Density of Ta3Nb3As2P4 (Cm) as a function of biaxial strain in the (001) plane

Goal of this search: a density of 9.662 g/cm³ for Ta3Nb3As2P4 (Cm), with a tolerance of 0.020 g/cm³. The setting varied is biaxial strain in the (001) plane. Calculations use PET-OMAD-S in UPET. For this search, the available settings are -3, -2, -1 and 0 %. Values in between cannot be calculated.

Run one is at -1 %. It yields 9.552 g/cm³. Our value is too low. Because stretching a crystal usually lowers its density, the search moves toward -3 %. That run gives 9.768 g/cm³.

Draw a straight line through the last two results. It hits the target at about -2.0 %. We run the nearest setting, -2 %, and get 9.657 g/cm³. This is within the tolerance. The search ends.

The next table collects the runs described above. Their order is the order in which they were made.

\begin{tabular}{lr}
\hline
strain (\%) & density (g/cm³) \\
\hline
-1 & 9.552 \\
-3 & 9.768 \\
-2 & 9.657 \\
\hline
\end{tabular}